The electron affinity of films with (11-20) faces that contain nitrogen and the search for a specified value

This search examines 10 films with (11-20) faces that contain nitrogen for an electron affinity of 4.310 eV, with a tolerance of 0.040 eV. Each candidate is calculated individually with LDA, using SIESTA. The candidates and their band gap, as known from earlier calculations, are given in the table below.

| candidate | crystal structure | film | band gap (eV) |
|---|---|---|---|
| Al4PN3(11-20) | P3m1 | 4.9 Å | 1.40 |
| AlInSbN(11-20) | R3m | 3.8 Å | 1.61 |
| ZnSiN2(11-20) | P3m1 | 9.1 Å | 1.25 |
| ZnSnN2(11-20) | R3m | 5.1 Å | 0.18 |
| In3As2N(11-20) | P3m1 | 4.0 Å | 1.56 |
| GaAlN2(11-20) | P3m1 | 9.4 Å | 2.50 |
| AlGaAsN(11-20) | P3m1 | 5.3 Å | 0.86 |
| AlGaPN(11-20) | P3m1 | 6.9 Å | 1.64 |
| ScInN2(11-20) | P3m1 | 7.1 Å | 1.45 |
| ScN(11-20) | P6_3/mmc | 5.5 Å | 0.96 |

Since earlier results for films with (11-20) faces that contain nitrogen show a smaller electron affinity mostly where the band gap is larger, the candidates are chosen with this in view.

The first calculation, for ScInN2(11-20), gives 3.300 eV.

Since the result is too low, the search moves to a smaller band gap. The candidate AlGaAsN(11-20), whose band gap is 0.86 eV, gives 4.284 eV.

The search among the crystals is therefore complete, with this crystal meeting the target of 4.310 eV.